**Mean nearest-neighbour distance of Al2Ga2AsP3 (Amm2) as a function of strain along [010] under uniaxial stress**

The aim is to find the strain along [010] under uniaxial stress at which Al2Ga2AsP3 (Amm2) has a mean nearest-neighbour distance of 2.363 Å to within 0.001 Å. Each run is a PBEsol+D3 calculation in GPAW 26.7.0. Calculations are available only at -2.4, -1.2, 0, +1.2 and +2.4 %.

A first calculation at 0 % returns 2.369 Å.

The search moves to -1.2 %, because the value is too high and stretching a crystal usually moves its atoms apart. The result there is 2.363 Å.

This meets the target within the tolerance, which ends the search.